For Sn3N4 (Fd-3m), the pressure was sought at which the volume per atom equalled 12.811 Å³ to within 0.040 Å³. The volume per atom was calculated with PBE using VASP 6.6.1. The calculations were restricted to 0, 3, 6, 9 and 12 GPa, and no other settings were available.

Starting at 0 GPa, the calculation gave a value of 13.645 Å³. The current value was too high, and because pressure lowers the volume per atom, the search turned to the side this implied. At 6 GPa the result was 13.199 Å³.

From a linear estimate based on the last two runs, the target was expected at about 11.2 GPa. The next run, at 12 GPa, gave 12.826 Å³. As this was within the tolerance, the search stopped at that point.